# Search over biaxial strain in the (0001) plane for a set band gap of GaAlN2 (P3m1)

The task is to find the biaxial strain in the (0001) plane for which the band gap of GaAlN2 (P3m1) equals 2.731 eV, allowing 0.006 eV. Runs are done with PBEsol in VASP. We are restricted to -2, -1, 0, +1 and +2 %. Any other setting cannot be run.

At −2 % the result is 2.743 eV. An end setting was used first and its value is too high. Only one side is left to search, and −1 % comes next, with 2.729 eV. This is close enough to 2.731 eV, so the search ends here, after two runs. For exactly 2.731 eV, interpolation between the runs gives a setting of about −1.14 %.